We vary the biaxial strain in the (100) plane for Al7GaSb4As4 (Cm). The goal is a band gap of 0.74 eV, within 0.01 eV. The calculations use MS2 in VASP. The atomic positions and cells had already been relaxed with PBEsol. The runs are limited to -1.5, 0, +1.5 and +3 %.

The first run is at 0 %. It gives 0.81 eV. We are above the target. With one run, the trend is unknown. The next run is at −1.5 % and gives 0.84 eV. Draw a straight line through the last two results. It meets the target near +3.5 %. The closest setting we can use is +3 %, which gives 0.64 eV. The runs at 0 % and +3 % bracket the target. We try +1.5 %, which lies between them. The result is 0.74 eV. This value is close enough to the target. No further runs are needed.